Among 8 crystals with the zinc-blende structure, I searched for the one whose isotopically pure lattice thermal conductivity at 300 K is 75 W/(m K), with a tolerance of 4 W/(m K). I calculated the isotopically pure lattice thermal conductivity at 300 K for each candidate in turn using PBEsol in the unnamed code. The table below lists the Debye temperature of each candidate, taken from earlier calculations.

```
candidate  elastic Debye temperature (K)
CdTe                               160.7
CdS                                219.6
GaAs                               333.3
InSb                               195.3
InP                                293.9
GaP                                433.9
GaN                                612.1
AlAs                               381.3
```

My choice was guided by a trend in earlier results for crystals with the zinc-blende structure: those with a higher Debye temperature mostly also have a higher isotopically pure lattice thermal conductivity at 300 K.

My first calculation was for GaP, with a result of 115 W/(m K). This was too high, so I chose a crystal with a lower Debye temperature next: AlAs, whose Debye temperature is 381.3 K. It gave 73 W/(m K). The calculation for AlAs gave 73 W/(m K), which is close enough to 75 W/(m K). In total I needed two runs.